The task is to find, among 12 crystals of space group P-6 that contain phosphorus, one with a formation energy of -0.174 eV/atom to within 0.020 eV/atom. Candidates are calculated one by one with PET-OMat-S in UPET. For each candidate, the mean nearest-neighbour distance has already been calculated. The values are as follows.

| candidate | mean nearest-neighbour distance (Å) |
|---|---|
| Ca3Ag3AsP2 | 2.793 |
| Ca3Au3Sb2P | 2.828 |
| Mg3Hg3As2P | 2.800 |
| Ca3Ag3BiP2 | 2.849 |
| Ca3Ag3SbP2 | 2.830 |
| Mn3Ru3AsP2 | 2.432 |
| Hf3Ru3BiP2 | 2.587 |
| Ta2NbP3 | 2.437 |
| Fe6As2P | 2.295 |
| Mn3Ni3AsP2 | 2.299 |
| Sr3Hg3As2P | 3.042 |
| Hf3Ru3BiAsP | 2.575 |

Among crystals of space group P-6 that contain phosphorus, a larger mean nearest-neighbour distance has mostly gone with a lower formation energy in earlier results, and the choice is guided by this.

The search begins with Mn3Ru3AsP2, which gives -0.426 eV/atom.

With the result below the target, Fe6As2P follows, having a mean nearest-neighbour distance of 2.295 Å, which is smaller. Its result is -0.175 eV/atom.

With the target of -0.174 eV/atom met within the tolerance, the search ends here, after two runs, with this crystal.